## Control of strain normal to the plane in TaNbIr2 (P4/mmm) by biaxial strain in the (001) plane

At which biaxial strain in the (001) plane does the strain normal to the plane of TaNbIr2 (P4/mmm) come to 0.652 %, within 0.100 %? This question is addressed by r2SCAN calculations performed with VASP. The search is restricted to the discrete settings -1.6, -0.8, +0.8 and +1.6 %.

Starting at +0.8 %, we obtain -0.593 %. The result to date is too low. It is established that a crystal that is stretched in a plane usually gets thinner across it, so the search continues with -0.8 %, for which a value of 0.688 % is obtained.

Agreement with 0.652 % is thus achieved within the tolerance, concluding the search after two runs. The interpolated setting for exactly 0.652 % is approximately -0.755 %.